This search looks for the pressure at which the volume per atom of Si2Ge5C3 (Cm) equals 13.161 Å³, with a tolerance of 0.070 Å³. The calculations are done with PBEsol in CP2K. Results can be obtained at 0, 4, 8 and 12 GPa, but not at intermediate settings.

The first run, at 0 GPa, gives 14.453 Å³. The current result is too high, and pressure lowers the volume per atom. This points to 8 GPa as the next setting. The run there gives 13.495 Å³. By a linear estimate from the two most recent runs, the target lies at about 10.8 GPa. At 12 GPa, the nearest available setting, the result is 13.133 Å³. This is within the tolerance, and the search ends.